### Which pressure gives Os (hcp) the wanted volume per atom

The question is at which pressure the volume per atom of Os (hcp) reaches 13.83 Å³, within 0.01 Å³. I answered it with PBEsol calculations in Quantum ESPRESSO. Runs are restricted to the following settings: 0, 1.5, 3 and 6 GPa.

Starting at 0 GPa, the result is 13.88 Å³. So far the value is too high. The next setting follows from the fact that pressure lowers the volume per atom, which points to 1.5 GPa. Its result is 13.83 Å³. That result is within the tolerance of the target, which ends the search.